Using UPET 0.3.1 with PET-OMat-S, we search for the pressure at which the maximum zone-centre phonon frequency without LO shift of Si7Ge (Pmm2) equals 513.98 cm⁻¹ within 1.00 cm⁻¹. Calculations are possible at 0, 1, 2, 3 and 4 GPa, but not at any setting in between.

At 0 GPa, the first calculation gives 497.51 cm⁻¹. At the extreme setting the value is too low. With no setting further out to try, the search has to continue on the opposite side, and 2 GPa is the next candidate. Its result is 508.86 cm⁻¹. A linear estimate from the last two runs puts the target at about 2.9 GPa. The nearest setting we can use is 3 GPa, giving 514.30 cm⁻¹. The target of 513.98 cm⁻¹ is met within the tolerance, and the search ends here.